## Searching tin vacancies for a target defect formation energy

Among 10 tin vacancies, the aim is to find a crystal with a defect formation energy of 2.252 eV, within 0.100 eV. The calculations use r2SCAN+D3(BJ) in VASP and treat one candidate at a time. Values of the maximum shift of a host atom for all candidates come from earlier calculations and are shown here.

| candidate | crystal structure | defect | max. shift of a host atom (Å) |
|---|---|---|---|
| GeSn3Se4S4 | P-3m1 | Sn vacancy (next to 3 S and 3 Se), cell of 35 atoms | 2.797 |
| GeSnSe3S | P3m1 | Sn vacancy, cell of 23 atoms | 1.038 |
| TaSnS4 | P-3m1 | Sn vacancy, cell of 23 atoms | 0.021 |
| NbSnSe4 | P-3m1 | Sn vacancy, cell of 23 atoms | 0.032 |
| ZrSnSe4 | P-3m1 | Sn vacancy, cell of 23 atoms | 0.957 |
| PtSn3S8 | C2/m | Sn vacancy (site 1 of 2), cell of 23 atoms | 1.092 |
| SnS2 | CdI2 type | Sn vacancy, cell of 26 atoms | 0.074 |
| Sn4SeS7 | Cm | Sn vacancy (site 1 of 4), cell of 23 atoms | 1.219 |
| MgSn3O4 | Pmm2 | Sn vacancy (site 1 of 2), cell of 31 atoms | 0.254 |
| CdSn5O6 | Pmm2 | Sn vacancy (site 3 of 3), cell of 23 atoms | 0.263 |

Since earlier results for tin vacancies show that those with a larger maximum shift of a host atom mostly have a lower defect formation energy, the maximum shift of a host atom of each candidate offered a guide to where its defect formation energy would lie.

The first candidate is the Sn vacancy in ZrSnSe4, and its defect formation energy comes out as 3.153 eV. The result is too high. Turning to a larger maximum shift of a host atom, the next candidate is the Sn vacancy in Sn4SeS7 (1.219 Å), which gives 3.749 eV. With the Sn vacancy in Sn4SeS7, the result moved in the wrong direction, so the maximum shift of a host atom does not fully determine the outcome. The search continues from here. With the value too high, a candidate with a larger maximum shift of a host atom follows. The Sn vacancy in GeSn3Se4S4, whose maximum shift of a host atom is 2.797 Å, gives 2.200 eV. This result, 2.200 eV for the Sn vacancy in GeSn3Se4S4, lies within the tolerance, and the search ends after three runs.